# Adjustment of biaxial strain in the (0001) plane to reach a specified band gap for Ge3N4 (P6_3/m)

The biaxial strain in the (0001) plane at which the band gap of Ge3N4 (P6_3/m) reaches 3.1 eV, within 0.1 eV, is determined from HSE06@PBE calculations performed with GPAW. All calculations were carried out on structures previously relaxed with PBEsol. No settings other than 0, +1, +2 and +3 % were available for the calculations.

The first run, at 0 %, gives 3.6 eV. The value from the first run at an extreme setting was found to be too high, which left settings on one side only. +2 % was taken next and gave 3.1 eV. The result falls within the tolerance, and the search was terminated at this point.